The question was which biaxial strain in its plane gave ZnCdCl4 (single layer) a film height of 2.889 Å, within 0.005 Å. It was answered with calculations using PBE in VASP. The set of settings at which runs could be made was restricted to 0, +1, +2 and +3 %.

Starting at 0 %, the calculated value was 2.996 Å. A value that was too high came from the first run, which had used the setting at the end of the range. The search therefore continued with +1 % on the only side left, and this run gave 2.947 Å. A straight line through the last two runs reached the target at about +2.2 %. The nearest setting available was +2 %, which gave 2.900 Å. The direction was right but the distance too short, so +3 % was tried next and gave 2.875 Å. The target of 2.889 Å fell between the results of +2 % and +3 %, two neighbouring settings, and neither result was within the tolerance. The search therefore ended without a match. Of the two, +2 % came closest, with 2.900 Å. Interpolating linearly between the two results gave an estimate of about +2.4 % for the target.